The question was which thickness of a film with (100) faces brings the mean nearest-neighbour distance of Sc4InN5 (I4/m) to 2.144 Å, give or take 0.003 Å. I answered it with PET-OMAD-S runs in UPET 0.3.1. We can only run it at 3.6, 7.2, 10.8 and 14.4 Å.

The starting point was 7.2 Å, which gave 2.097 Å. That is too low. One run doesn't tell which way to go, so I ran a second one at 10.8 Å. It gave 2.135 Å. The step helped but fell short. So I went further, to 14.4 Å. That gave 2.145 Å. This lies within the tolerance of the target. The search took three runs.

Here are all the runs, in the order I made them.

```
thickness (Å)  mean nearest-neighbour distance (Å)
7.2                                          2.097
10.8                                         2.135
14.4                                         2.145
```